# Target maximum zone-centre phonon frequency without LO shift for GaAs (wurtzite): search over biaxial strain in the (10-10) plane

For GaAs (wurtzite), the biaxial strain in the (10-10) plane giving a maximum zone-centre phonon frequency without LO shift of 211.81 cm⁻¹ within 0.50 cm⁻¹ is located by calculations with GFN1-xTB in tblite 0.8.0. Calculations are available only at the following settings: -1, 0, +1 and +2 %.

At -1 %, the first run yields 222.20 cm⁻¹. The first run used the extreme setting at one end of the available range, and its value was already too high. Only settings on one side of it could therefore bring the value down, and the next run used +1 %, which gave 213.95 cm⁻¹.

Moving further in the same direction, the next run at +2 % gives 211.76 cm⁻¹, since the last step was not sufficient. The result agrees with the target of 211.81 cm⁻¹ within the tolerance, so no further runs were made.